Screening crystals that contain yttrium for a target shear modulus

The shear modulus of 11 crystals that contain yttrium is to be calculated with PET-OMat-S in UPET, one candidate at a time, until one meets 29.1 GPa within 3.0 GPa.

Values of the formation energy from earlier calculations are available for all candidates and appear in the table that follows.

| candidate | formation energy (eV/atom) |
|---|---|
| CaYMg4 (P-6m2) | −0.09 |
| GdYP2 (R-3m) | −1.64 |
| YPt4B (P6/mmm) | −0.79 |
| Y6ScInN8 (R-3m) | −1.54 |
| Y2AgAuSb4 (P-4m2) | −0.64 |
| Y4AlInN6 (P3m1) | −1.20 |
| Y3TlC (Pm-3m) | −0.54 |
| HoY3N4 (Pm-3m) | −1.79 |
| YInN2 (Cm) | −0.77 |
| YHg (CsCl type) | −0.52 |
| YScAl2N4 (P2/m) | −1.40 |

Previous results for crystals that contain yttrium suggest that their shear modulus mostly falls as the formation energy rises, being lower where the formation energy is higher. This relation guided which candidates were tried.

The first calculation, for YPt4B, yields 64.8 GPa. The result is above the target, so CaYMg4, with a higher formation energy of −0.09 eV/atom, is calculated next and gives 18.6 GPa. This is too low, so a crystal with a lower formation energy comes next: Y3TlC, whose formation energy is −0.54 eV/atom. It gives 63.9 GPa. To bring the result down, we choose a crystal with a higher formation energy, YHg at −0.52 eV/atom, which gives 26.2 GPa. This crystal therefore meets the target of 29.1 GPa, which completes the search after four runs.